Finding the share of Zr replaced by Hf that gives ZrSiS (P4/nmm) the required mean nearest-neighbour distance

This search finds the share of Zr replaced by Hf that brings the mean nearest-neighbour distance of ZrSiS (P4/nmm) to 2.5822 Å, with a tolerance of 0.0009 Å. All runs were done with PET-MAD-S 1.6+D3(BJ) in UPET. Keep in mind that the calculations are available at 0, 25, 50, 75 and 100 % and at no other settings.

At 75 %, the result is 2.5856 Å. Since the value is too high and one run says nothing about direction, we add a run at 25 %, which yields 2.5938 Å.

From a linear estimate through the last two points, the target should be reached at roughly 96 %. Running at the nearest setting, 100 %, gives 2.5817 Å. That meets the target within the tolerance, which ends the search after three runs.